Selection of crystals of space group R3m with a given maximum atomic spin moment

The aim is to find, among 10 crystals of space group R3m, one with a maximum atomic spin moment of 1.964 μB within 0.100 μB. Candidates are calculated one after the other with LDA in Quantum ESPRESSO. The geometries were taken from an earlier relaxation with PBEsol.

For each candidate, the density of states near the Fermi level from earlier calculations is given in the table.

\begin{tabular}{lr}
\hline
candidate & DOS within 0.2 eV of the Fermi level (states/eV per atom) \\
\hline
CoHgO2 & 0.7 \\
FeNi2Pd & 1.2 \\
ZrHf2Cr2N5 & 0.4 \\
Mn2NiAuSb2 & 0.3 \\
Co2NiCu2 & 0.8 \\
Mn2NiPdSb2 & 0.3 \\
Co2NiCu & 0.9 \\
AlFeAs2S6 & 0.5 \\
AlFe3N4 & 0.7 \\
AlFeAs2Se6 & 0.6 \\
\hline
\end{tabular}

The choice is guided by earlier results for crystals of space group R3m, in which a higher density of states near the Fermi level mostly coincides with a smaller maximum atomic spin moment. A first calculation for AlFe3N4 gives 0.001 μB. The value is too low, so we turn to Mn2NiAuSb2, whose density of states near the Fermi level is lower at 0.3 states/eV per atom. Its result is 3.801 μB. From a straight line through the two latest results, the target corresponds to a density of states near the Fermi level of roughly 0.5 states/eV per atom. Among the remaining crystals, AlFeAs2S6 (0.5 states/eV per atom) is closest. Its result is 1.837 μB. The result falls short of the target. The next candidate therefore has a lower density of states near the Fermi level: ZrHf2Cr2N5 (0.4 states/eV per atom), which gives 1.913 μB. The crystal matches the target value 1.964 μB within the tolerance, which ends the search.